Among 13 crystals of space group R3m, we searched for one with a minimum optical phonon frequency of 53.79 cm⁻¹, within 4.00 cm⁻¹, calculating one candidate at a time with the unnamed plane-wave code at the r2SCAN level.

For each candidate, the table below gives the mean nearest-neighbour distance obtained in earlier calculations.

```
candidate	mean nearest-neighbour distance (Å)
Si3C	2.02
Al4GaAs4P	2.43
In4SbAsP2	2.61
ZnSe	2.45
AlGa2In2As5	2.49
ScAgS2	2.51
TaMoN	2.15
In4SbAs2P	2.64
Zn2CdHgTe4	2.71
ZnBeS2	2.16
TaVMoC2	2.11
GaBP2	2.08
YSc3InN5	2.29
```

Earlier results for crystals of space group R3m show that those with a larger mean nearest-neighbour distance mostly have a lower minimum optical phonon frequency. This guides the choice among the candidates.

1. For the first candidate, AlGa2In2As5, the calculation gives 36.17 cm⁻¹.
2. Since the result falls short of the target, we moved to a smaller mean nearest-neighbour distance and calculated Al4GaAs4P (2.43 Å), obtaining 53.03 cm⁻¹.

This matches the target of 53.79 cm⁻¹ within the tolerance, so this crystal is the one in question.